The task is to find the strain along [001] under uniaxial stress that brings the band gap of Li2TaNbO6 (C2) to 3.70 eV, within 0.01 eV. Calculations with PBEsol in VASP answer it. At present the workflow accepts just the settings -1, -0.5, 0, +0.5 and +1 %.

At -0.5 %, the first calculation yields 3.73 eV. This is too high, and one run does not show which way to go, so we make a second run at +0.5 %. It gives 3.79 eV.

By a linear estimate, the target lies at about -1.00 %. The run at -1 %, the nearest available setting, gives 3.70 eV. The value is close enough to 3.70 eV, so no further runs follow.